At which biaxial strain in the (0001) plane does the volume per atom of Zn4CdSe3S2 (R3m) come to 23.16 Å³, within 0.07 Å³? The search answers this with r2SCAN calculations in VASP. Calculations are available only at -2.4, -1.2, 0, +1.2 and +2.4 %.

A first calculation at 0 % yields 22.59 Å³. A result that is too low calls for a change of setting. The change is chosen because stretching a crystal usually gives it more volume. +1.2 % is taken next. It yields 22.96 Å³.

A straight line through the last two runs reaches the target at about +1.8 %. The nearest available setting is +2.4 %. It gives 23.32 Å³. No setting meets the tolerance. The target of 23.16 Å³ falls between the results for +1.2 % and +2.4 %. These two settings are neighbours. +2.4 % comes closest, at 23.32 Å³. Linear interpolation puts the target at about +1.9 %.